We have 10 films that contain aluminium and want one whose band gap is 1.26 eV, give or take 0.07 eV. The band gap is calculated with VASP at the PBE level, one crystal at a time.

From earlier calculations we already know the mean nearest-neighbour distance of each candidate:

| candidate | crystal structure | film | mean nearest-neighbour distance (Å) |
|---|---|---|---|
| InAlSb2(11-20) | R3m | 9.1 Å | 2.73 |
| LaAl3Cu(100) | I4mm | 6.5 Å | 2.63 |
| AlWBi(100) | I4mm | 8.8 Å | 2.71 |
| NaAlO2(010) | Pna2_1 | 3.5 Å | 1.84 |
| Al6Co(010) | Immm | 7.5 Å | 2.51 |
| AlGaSbP(11-20) | R3m | 4.1 Å | 2.40 |
| Al2NiCu(110) | P4/mmm | 8.3 Å | 2.49 |
| Al2In3As4P(11-20) | R3m | 6.3 Å | 2.54 |
| AlGa2N3(010) | Imm2 | 4.8 Å | 1.87 |
| AlRuW(11-20) | P3m1 | 4.2 Å | 2.55 |

Earlier results for films that contain aluminium show that those with a larger mean nearest-neighbour distance mostly have a smaller band gap. We use this to guide our choice. The first candidate is Al6Co(010). Its band gap comes out as 0.00 eV. Since the value is too low, we look for a smaller mean nearest-neighbour distance. AlGa2N3(010) has 1.87 Å, and its result is 1.24 eV. The result is near enough to 1.26 eV, and this crystal is the one we wanted.